## Locating a chosen volume per atom within crystals of space group P-3m1

Among 15 crystals of space group P-3m1, I searched for one whose volume per atom equals 21.1 Å³ to within 0.8 Å³, using PBE calculations in VASP 6.6.1, one candidate at a time.

I used the already known mean atomic masses of the candidates, collected in the following table.

```
candidate  mean atomic mass (u)
Mg5Se                      33.4
MgCd5O6                    56.9
Ga3PN2                     44.7
Li2BeS3                    19.8
GaSi3S2                    36.3
HfPdSe4                   100.1
C                          12.0
Tl3S2                     135.5
WSiGe4                     83.7
La2Pb                     161.7
Nb2PdSe4                   86.9
Mg2Ti2O3                   27.5
GaAs2                      73.2
AlGa2N3                    34.7
ZrHf2C3                    80.7
```

For crystals of space group P-3m1, earlier calculations show that the volume per atom mostly rises with the mean atomic mass: a higher mean atomic mass usually comes with a larger volume per atom. This guided my choice.

For the first candidate, La2Pb, the calculation gives 39.5 Å³. Since the result exceeds the target, the next candidate has a lower mean atomic mass. I took ZrHf2C3 (80.7 u) and obtained 12.7 Å³. The last two results, joined by a straight line, point to a mean atomic mass of about 106.1 u. Among those left, HfPdSe4 is closest, at 100.1 u. It yields 26.7 Å³. Drawing a straight line through the two most recent results gives a mean atomic mass of roughly 92.3 u. I therefore calculated Nb2PdSe4 (86.9 u), the nearest candidate left, and obtained 21.2 Å³. This crystal is therefore the one I was looking for.